Selection of a crystal with a specified ionisation energy from films with (110) faces

The search concerned 11 films with (110) faces. An ionisation energy of 4.683 eV, with a tolerance of 0.050 eV, was to be found, and the candidates were calculated one at a time at the PBEsol level with GPAW 26.7.0. Prior to these calculations, the structures were relaxed with PBE.

The band gap of each candidate is known from earlier calculations and is listed below.

| candidate | crystal structure | film | band gap (eV) |
|---|---|---|---|
| SiC(110) | zinc blende | 20.1 Å, H-capped | 1.458 |
| LiCdAs(110) | half-Heusler | 6.7 Å | 0.530 |
| GePb(110) | zinc blende | 4.6 Å | 0.373 |
| GaN(110) | zinc blende | 9.6 Å | 1.506 |
| Al5Sb2As3(110) | – | 10 Å, Sb at the surface | 0.225 |
| Si(110) | Ia-3 | 7.1 Å, H-capped | 1.074 |
| YN(110) | rock salt | 3.5 Å | 0.897 |
| Ga5Bi2Sb3(110) | – | 11 Å, Bi at the surface | 0.290 |
| InCuSe2(110) | I-42d | 4.2 Å | 1.208 |
| GaAs(110) | zinc blende | 8.1 Å | 1.082 |
| Al2Ga2PN3(110) | Fmm2 | 11.9 Å | 0.896 |

For films with (110) faces, it was found earlier that the ionisation energy is mostly higher where the band gap is larger. This trend is used in selecting candidates.

The calculations began with Ga5Bi2Sb3(110), whose ionisation energy came out as 4.184 eV. The value falls short of the target. Accordingly, LiCdAs(110), whose band gap is larger at 0.530 eV, was calculated next and yielded 4.351 eV. A linear estimate from the last two results placed the target at a band gap of about 1.007 eV. The nearest candidate left was Si(110) (1.074 eV), which gave 4.674 eV. This crystal meets the tolerance and is recorded as the result of the search, which required three runs.